The band gap of crystals that contain aluminium and a search for a set value

The task is to find, among 12 crystals that contain aluminium, a crystal whose band gap is 3.7 eV within 0.2 eV. Each candidate is calculated in turn with LDA, using ABINIT 10.8.3. The crystal structures had been relaxed with PBEsol before these calculations. Known values of the mean atomic mass for the candidates are listed here.

| candidate | mean atomic mass (u) |
|---|---|
| TaAlO4 (C2/m) | 45.32 |
| Al4C3 (R-3m) | 20.57 |
| Al7InN8 (Cmmm) | 25.98 |
| ScAl2InN4 (Pm) | 33.72 |
| Ti3AlC (Pm-3m) | 36.52 |
| AlInO3 (R3c) | 37.96 |
| Al3InAs4 (P-43m) | 61.93 |
| AlRu (P2_13) | 64.03 |
| ScAlO3 (R3c) | 23.99 |
| HfAlPd2 (P4/mmm) | 104.58 |
| NbAl3 (I4/mmm) | 43.46 |
| Al2BP3 (P3m1) | 26.28 |

Guide for the search: in earlier results for crystals that contain aluminium, a higher mean atomic mass mostly came with a smaller band gap.

The first candidate is AlRu, with a band gap of 0.0 eV.

The value falls short of the target. A crystal with a lower mean atomic mass is next, ScAlO3 with 23.99 u, and it gives 4.7 eV.

A straight line through the last two points reaches the target at a mean atomic mass near 32.51 u. Closest among the rest is ScAl2InN4, with 33.72 u, giving 2.2 eV.

Joining the last two results by a straight line gives a mean atomic mass of about 27.88 u. Among those left, Al2BP3, at 26.28 u, is nearest. Its result is 0.8 eV.

The step to Al2BP3 went the wrong way, contrary to the rule of thumb. The mean atomic mass is only part of the picture. A lower mean atomic mass should raise the result, so we calculate Al7InN8, with 25.98 u, and find 3.6 eV.

The match is within the tolerance, so the search over crystals is complete.